The question is which of 15 crystals of space group Pmmm reaches a maximum zone-centre phonon frequency without LO shift of 702 cm⁻¹, give or take 30 cm⁻¹. Each candidate gets its own PBEsol calculation in VASP 6.6.1. For each candidate, the volume per atom is already known from earlier calculations, as shown in the table.

| candidate | volume per atom (Å³) |
|---|---|
| TiPtSi2 | 13.9 |
| TiGeO4 | 9.9 |
| InAu2Pd | 17.0 |
| Sc2AlGaN4 | 10.2 |
| InNiAu2 | 16.1 |
| TaCoNiIr | 12.8 |
| SrCaSbI | 34.5 |
| HfSi2GeO8 | 9.5 |
| CsCdI2Br | 37.7 |
| Sc3AlN4 | 10.6 |
| FeCo2Pt | 11.9 |
| ZrSiO4 | 10.5 |
| Si2GeSnO8 | 9.3 |
| TiTaAl2 | 16.0 |
| SiGe2SnO8 | 9.9 |

Here's a helpful pattern: among crystals of space group Pmmm, the volume per atom and the maximum zone-centre phonon frequency without LO shift tend to move in opposite directions. A larger volume per atom mostly means a lower maximum zone-centre phonon frequency without LO shift. Starting with TiTaAl2, the result is 322 cm⁻¹. Too low. Next is Si2GeSnO8, whose volume per atom is smaller at 9.3 Å³, and it gives 913 cm⁻¹. A linear estimate from the last two runs points to a volume per atom of around 11.7 Å³. So next is FeCo2Pt, at 11.9 Å³, and the result is 253 cm⁻¹. Fitting a straight line through the last two results, we'd want a volume per atom of roughly 10.1 Å³. Sc2AlGaN4 comes closest among the rest at 10.2 Å³. It gives 699 cm⁻¹. This crystal fits, and the search ends after four runs.